We search among 10 crystals that contain barium for a crystal with a formation energy of -2.204 eV/atom, within 0.070 eV/atom. We calculate the formation energy for one candidate at a time with MACE-MPA-0 in MACE.

For each candidate, the volume per atom is known from earlier calculations, as the following table shows.

| candidate | volume per atom (Å³) |
|---|---|
| Ba2SrHf3O9 (P-3m1) | 14.645 |
| Ba2Sn3O8 (C2/m) | 16.768 |
| Ba2CaTi3O9 (P4/mmm) | 12.654 |
| Ba3Zr3In2C2 (P-4m2) | 26.762 |
| BaHfS3 (I4/mcm) | 24.694 |
| Ba2CeTiO6 (P4/mmm) | 15.354 |
| BaCaTiNbO6 (Pmmm) | 13.120 |
| BaSrHf2O6 (Imm2) | 14.429 |
| Ba2SrSn3O9 (Cmmm) | 14.387 |
| BaSnO2 (R3m) | 21.532 |

Among crystals that contain barium, earlier results indicate that the volume per atom and the formation energy mostly rise together, with a larger volume per atom pointing to a higher formation energy. This guides the search.

For Ba3Zr3In2C2, the first candidate, the calculation gives 0.112 eV/atom. This is too high, so we turn to a crystal with a smaller volume per atom: Ba2Sn3O8, with a volume per atom of 16.768 Å³, gives -2.227 eV/atom. The crystal thus meets the target of -2.204 eV/atom, and no further candidate is needed.